Screening crystals that contain barium for a set value of density of states near the Fermi level

Candidates from a set of 11 crystals that contain barium are calculated in turn, with vdW-DF-C09 in SIESTA, until one has a density of states near the Fermi level within 0.01 states/eV per atom of 0.25 states/eV per atom. Values of the volume per atom from earlier calculations are given below for all candidates.

```
candidate         structure  volume per atom (Å³)
BaPd2Bi2             P4/mmm                 26.93
Ba3Al2Pb2              Immm                 35.49
Ba2NbPbO6            P4/mmm                 15.39
BaAl4                I4/mmm                 23.25
BaNbO3     cubic perovskite                 13.61
BaPd2As2             P4/mmm                 21.28
BaTaO3     cubic perovskite                 13.61
BaReO3               P6_3mc                 14.89
BaMnIrAs2             I-4m2                 20.57
BaSi2                  C2/m                 24.88
Ba2RuPbO6            P4/mmm                 14.83
```

For crystals that contain barium, earlier results indicate that the density of states near the Fermi level is mostly higher where the volume per atom is larger. This serves as a guide.

BaMnIrAs2 is calculated first and gives a density of states near the Fermi level of 0.55 states/eV per atom.

A value above the target calls for a smaller volume per atom. The choice is BaNbO3, whose volume per atom is 13.61 Å³, and its result is 0.24 states/eV per atom.

The result matches the target of 0.25 states/eV per atom within the tolerance. This crystal is the one looked for.